Matching a desired effective hole mass within a set of crystals of four elements

The question here is which of 8 crystals of four elements has an effective hole mass of 0.672 mₑ, within 0.060 mₑ. The effective hole mass is calculated one candidate at a time with PBE+D3(BJ) in CP2K 2026.2. The crystal structures used here had been relaxed beforehand with LDA. The following table lists the band gap of each candidate, taken from earlier calculations.

```
candidate,structure,band gap (eV)
Al4Cd2Se7S,R3m,1.6
Al3GaSbAs3,Cm,0.9
Zn2SiGeN4,Pc,2.9
AlIn3As3P,R3m,0.4
Zn4SiGe3N8,P1,2.5
Zn4Si3GeN8,P1,3.3
NaAg2SbS4,I-42m,0.6
Na2CdSe2O6,R-3m,4.0
```

Among crystals of four elements, a larger band gap has mostly gone together with a larger effective hole mass in earlier results. The search uses this as a guide.

1. We start with Zn4Si3GeN8, which gives 1.600 mₑ.
2. Since the value is too high, the next candidate is Zn4SiGe3N8, with a smaller band gap of 2.5 eV. Its result is 0.664 mₑ.

This crystal therefore meets the requirement, which completes the search.